We calculate the density of Ta4WC5 (I4/m) with PET-OMAD-S in UPET at several values of the strain along [001] under uniaxial stress, and stop when it reaches 14.885 g/cm³ within 0.020 g/cm³. At present the workflow accepts just the settings 0, +1.5, +3 and +4.5 %.

The first run, at +3 %, gives 14.593 g/cm³. The last run leaves the value too low. It is known that stretching a crystal usually lowers its density. Accordingly, the next run takes +1.5 %, giving 14.733 g/cm³.

By a linear estimate, the target lies at about -0.1 %. The run at 0 %, the nearest available setting, gives 14.872 g/cm³. The result matches 14.885 g/cm³ within the tolerance, and the search stops after three runs.